This search looks for the biaxial strain in the (001) plane that gives MgZnF4 (Cmmm) a minimum direct gap of 4.782 eV, with a tolerance of 0.010 eV. All runs use PBE in GPAW. Runs are available only at -2, -1, 0, +1 and +2 %.

At 0 %, the first result is 4.845 eV. Too high, but the direction is not yet known, so the next run is at -2 %. It gives 4.949 eV. A linear estimate points to roughly +1.2 %, so the next run is at the nearest setting, +1 %. It gives 4.788 eV. This is within the tolerance. The search ends after three runs.

The following table gives every run described above, in order of execution.

```
strain (%)  minimum direct gap (eV)
0                             4.845
-2                            4.949
1                             4.788
```